### Finding the pressure that gives HfRh3 (Cu3Au type) a chosen mean nearest-neighbour distance

Calculations with SCAN in VASP are used to find the pressure at which HfRh3 (Cu3Au type) has a mean nearest-neighbour distance of 2.7193 Å, to within 0.0020 Å. At settings other than 0, 4, 8 and 12 GPa, no runs could be done.

The search begins at 0 GPa, and the result there is 2.7473 Å.

Up to this point the value was too high. It is known that pressure usually brings the atoms closer together, so the search moved to 8 GPa and obtained 2.7203 Å.

This is within the tolerance, so the search ended after two runs.